**Strain along [010] under uniaxial stress as a control parameter for the effective hole mass of HfSnO4 (Cmmm)**

The aim was to identify the strain along [010] under uniaxial stress at which HfSnO4 (Cmmm) has an effective hole mass of 1.704 mₑ, within 0.005 mₑ. To this end, PBEsol calculations were carried out with GPAW. The search is limited to the values -2, -1, 0, +1 and +2 %, at which calculations can be performed.

A first run at 0 % gave 1.674 mₑ. A second run at -2 % was made to determine the direction, since the first value was too low. It yielded 1.625 mₑ.

From a straight line through the two most recent points, the target is expected at about +1.2 %. The run at +1 %, the nearest available setting, yielded 1.703 mₑ. The deviation from the target of 1.704 mₑ is smaller than the tolerance, and the search was stopped at this point.